### In search of the right strain along [100] under uniaxial stress: the mean nearest-neighbour distance of SiC (Cm)

The aim here is to find the strain along [100] under uniaxial stress at which SiC (Cm) attains a mean nearest-neighbour distance of 1.7564 Å, to within 0.0006 Å. The answer comes from calculations with PBE, run in VASP. Within this study, a crystal can be computed at -0.8, 0, +0.8 and +1.6 % only.

A first calculation at 0 % yields 1.7520 Å. It is well established that stretching a crystal usually moves its atoms apart. As the current result was too low, the setting +1.6 % was the sensible next choice, and it returned 1.7578 Å. The results at 0 % and +1.6 % bracket the target. A run at +0.8 %, which lies between them, yields 1.7548 Å. None of the available settings reproduces 1.7564 Å within the tolerance. The two adjacent settings +0.8 % and +1.6 % give results on either side of it. The closest is +1.6 %, at 1.7578 Å, while a straight line drawn between the two results crosses the target at approximately +1.23 %.